The task is to find, among 8 crystals that contain gold, one with a formation energy of -0.1057 eV/atom, within 0.0100 eV/atom. Candidates are calculated one by one with PBE in CP2K 2026.2.

For each candidate the mean atomic mass is available in advance:

```
candidate     structure  mean atomic mass (u)
Ag3Au7Sn2Bi3       P3m1                   171
Mg2Cd2AgAu        P-6m2                    96
InAuSb2             R3m                   139
InAg2AuO2        P2_1/m                    93
CaHfAu8Sb4         C2/m                   163
In2AgAu5O4           Pm                   116
CdNi2Au2Ge        P-6m2                   116
K2MnAuCl6         P-3m1                    54
```

For crystals that contain gold, a higher mean atomic mass mostly goes with a higher formation energy. We use this to pick the next candidate. The first candidate is InAuSb2. Its formation energy comes out at 0.0645 eV/atom. The last result is too high. So a crystal with a lower mean atomic mass is next: In2AgAu5O4, with 116 u. It gives -0.0999 eV/atom. This crystal matches the target -0.1057 eV/atom. The search stops after two runs.